### Finding the strain along [0001] under uniaxial stress that gives SiC (P6_3mc) a chosen density

Which strain along [0001] under uniaxial stress gives SiC (P6_3mc) a density of 3.30 g/cm³? The tolerance is 0.01 g/cm³. Runs with r2SCAN in VASP 6.6.1 settle this. Only the settings -4.5, -3, -1.5 and 0 % are available for runs.

A first calculation at -4.5 % yields 3.35 g/cm³.

The value so far is too high. It is known that stretching a crystal usually lowers its density. The next setting is chosen on the side this points to. That setting is -1.5 %. It gives 3.27 g/cm³.

The last two runs define a straight line. It meets the target at about -2.6 %. At -3 %, the nearest setting, the value is 3.31 g/cm³.

This value counts as a match for the target of 3.30 g/cm³. The search ends here.

All runs described above appear in the following table. They are given in the order of execution.

| strain (%) | density (g/cm³) |
|---|---|
| -4.5 | 3.35 |
| -1.5 | 3.27 |
| -3 | 3.31 |